The task is to find the strain along [1-100] under uniaxial stress at which the mean nearest-neighbour distance of Ga5AsP4 (R3m) reaches 2.3898 Å, within 0.0001 Å. Each run is a SevenNet-l3i5 calculation in SevenNet 0.13.0. Only the settings -1.6, -0.8, 0, +0.8 and +1.6 % are supported for runs.

A first calculation at 0 % gives 2.3890 Å. The current value is too low. Since stretching a crystal usually moves its atoms apart, the next run uses +1.6 %, which gives 2.3902 Å.

The last two runs define a straight line that meets the target at about +1.07 %. The nearest possible setting, +0.8 %, yields 2.3896 Å. Between +0.8 % and +1.6 % the result passes the target of 2.3898 Å, but both values stay outside the tolerance and no further setting is available. The best result is 2.3896 Å, at +0.8 %. A straight line through the two results reaches the target at about +1.07 %.